## A screen of crystals that contain zinc by formation energy

Out of 11 crystals that contain zinc, which one has a formation energy of −2.6769 eV/atom (within 0.0800 eV/atom)? To find out, we calculated the formation energy for the candidates one after the other, using LDA in SIESTA.

We start from the mean nearest-neighbour distances of the candidates, which were calculated before:

```
candidate      structure  mean nearest-neighbour distance (Å)
Mg3ZnO4            P-6m2                               1.9944
ZnCO3               R-3c                               1.4456
Mg2ZnTeSe2          Immm                               2.7107
ZnHg4S5            I-4m2                               2.4673
ZnCd3Pt3Sn          Pmm2                               2.7711
ZnCdHgS3            P3m1                               2.3930
MgZnSnO4            Imma                               2.0053
Zn2Cd4Te5S            P1                               2.5748
ZnSnSbAs      I2_12_12_1                               2.5346
ZnS            NiAs type                               2.5083
Zn2AlAgSe2S2        Fmm2                               2.3373
```

For crystals that contain zinc, a larger mean nearest-neighbour distance usually goes along with a higher formation energy, based on earlier results. This helped us choose the next candidate.

First we calculated Zn2AlAgSe2S2: −0.7032 eV/atom.

The result is too high. Mg3ZnO4, with a mean nearest-neighbour distance of 1.9944 Å, is a candidate with a smaller mean nearest-neighbour distance, and it gives −2.7210 eV/atom.

Since this is within the tolerance of the target, we can stop here.